**Looking among crystals that contain oxygen for a given mean nearest-neighbour distance**

Aim: find which of 12 crystals that contain oxygen reaches a mean nearest-neighbour distance of 2.05 Å, give or take 0.01 Å. Method MACE-MPA-0, program MACE 0.3.16, one crystal at a time. Known mean atomic mass of each candidate:

| candidate | mean atomic mass (u) |
|---|---|
| ScAlCu2O4 (P-3m1) | 32.9 |
| Li2BiSbO6 (R3) | 44.1 |
| BaZr2PbO6 (Cmcm) | 62.3 |
| RbYTiO4 (I4mm) | 40.9 |
| YAgO3 (P6_3cm) | 49.0 |
| NbPb2BiO6 (Amm2) | 81.2 |
| CaCeZr2O7 (Imma) | 43.1 |
| NbCrO4 (I4_1md) | 34.8 |
| Sr2NbAlO6 (I4/m) | 39.1 |
| Y2ZrPbO6 (R32) | 57.2 |
| LaScNiO4 (I4mm) | 43.8 |
| MgGa2O4 (R3m) | 32.5 |

In earlier results for crystals that contain oxygen, mean atomic masses and mean nearest-neighbour distances mostly rise together, a higher mean atomic mass with a larger mean nearest-neighbour distance. That guides which candidate I try. Run 1 is ScAlCu2O4, giving 1.91 Å. Too low, so next a crystal with a higher mean atomic mass: YAgO3, at 49.0 u. It gives 2.12 Å. Linear estimate: a mean atomic mass of about 43.6 u. Among the remaining crystals LaScNiO4 comes closest at 43.8 u. It gives 2.00 Å. Drawing a straight line through the last two points, I expect the target near a mean atomic mass of 46.0 u. I take Li2BiSbO6 (44.1 u) and get 2.05 Å. That is the one. I stop here.